Search for the biaxial strain in the (0001) plane that gives Hf2NbO6 (P-3m1) the wanted volume per atom

For Hf2NbO6 (P-3m1), the biaxial strain in the (0001) plane was sought at which the calculated volume per atom equals 10.600 Å³ within 0.020 Å³. All runs used PBEsol in VASP 6.6.1. Runs are restricted to -3, -1.5, 0, +1.5 and +3 %.

The first run, at 0 %, gives 10.406 Å³. The value obtained so far is too low. Since stretching a crystal usually gives it more volume, the next run uses +3 %, which gives 10.612 Å³. With 10.612 Å³ at +3 %, the target is met after two runs.